# Finding a target change in volume per atom among sodium-doped crystals that contain oxygen

Using r2SCAN in VASP 6.6.1, we calculate the change in volume per atom of 12 sodium-doped crystals that contain oxygen one by one until a value of 0.9 %, within 0.1 %, is found. Earlier calculations provide the distance to the site's neighbours of every candidate. These values are collected in the following table.

| candidate | crystal structure | defect | mean distance to neighbours (Å) |
|---|---|---|---|
| Si2N2O | Cmc2_1 | Na-doped, cell of 30 atoms | 2.3290 |
| MgO | rock salt | Na-doped, cell of 32 atoms | 2.2101 |
| Ag3SO4F | P-43m | Na-doped, cell of 36 atoms | 2.3840 |
| ZrO2 | P4_2/nmc | Na-doped, cell of 24 atoms | 2.3834 |
| IrO2 | P4_2/mnm | Na-doped, cell of 24 atoms | 2.1229 |
| KLaTi2O6 | P4/mmm | Na-doped, cell of 40 atoms | 2.8123 |
| ZnO | wurtzite | Na-doped, cell of 36 atoms | 2.1885 |
| KNO3 | R3m | Na-doped, cell of 35 atoms | 2.6742 |
| Sr3Sc2O6 | I4/mmm | Na-doped, cell of 33 atoms | 2.6646 |
| Ba2TaGaO6 | Fm-3m | Na-doped, cell of 40 atoms | 2.8451 |
| KLaHf2O6 | I-42m | Na-doped, cell of 40 atoms | 3.1280 |
| K3NbO8 | I-42m | Na-doped, cell of 48 atoms | 2.6846 |

For sodium-doped crystals that contain oxygen, earlier results indicate that the change in volume per atom is mostly smaller where the distance to the site's neighbours is larger. The choice of candidates follows this trend.

The search opens with Na-doped K3NbO8, which gives -1.7 %. The result lies below the target, and we therefore turn to a crystal with a smaller distance to the site's neighbours: Na-doped ZnO, whose distance to the site's neighbours is 2.1885 Å. It gives 0.9 %. This crystal therefore meets the target of 0.9 % within the tolerance, and the search ends after two runs.